In this section I try to find which of 13 crystals of space group R-3m has a maximum zone-centre phonon frequency without LO shift of 724.97 cm⁻¹ to within 20.00 cm⁻¹, calculating the maximum zone-centre phonon frequency without LO shift of one candidate after another with r2SCAN in the unnamed plane-wave code. For each of the candidates, the mean nearest-neighbour distance had already been calculated previously, and the values are listed below.

```
candidate,mean nearest-neighbour distance (Å)
Sr3Bi2O8,2.09
ScNbC2,2.25
LiScS2,2.60
SnP3,2.34
CuPt,2.65
HfNbSi2,2.60
ScInTe2,3.06
TiTaSi2,2.54
Sc4GaN5,2.21
SiGe,2.39
ZrTaGe2,2.65
CdCN2,1.51
NiRu,2.57
```

Since earlier results for crystals of space group R-3m show that a larger mean nearest-neighbour distance generally comes with a lower maximum zone-centre phonon frequency without LO shift, this was used as a guide in the search.

The search begins with ZrTaGe2, for which the calculation gives 247.65 cm⁻¹. As this is too low, a crystal with a smaller mean nearest-neighbour distance was needed, so ScNbC2 (mean nearest-neighbour distance of 2.25 Å) came next and gave 704.73 cm⁻¹. A straight line through the last two results puts the target at a mean nearest-neighbour distance of about 2.23 Å. Of the remaining candidates, Sc4GaN5 comes closest with 2.21 Å, and it gives 683.11 cm⁻¹. Contrary to the rule of thumb, the result for Sc4GaN5 went away from the target, showing that the mean nearest-neighbour distance is not all that counts, and so the search carries on. Because the last result is too low, Sr3Bi2O8 was taken next, as its mean nearest-neighbour distance of 2.09 Å is smaller, and the calculation gives 731.61 cm⁻¹. This meets the target of 724.97 cm⁻¹ within the tolerance, so the search ends with this crystal after four runs.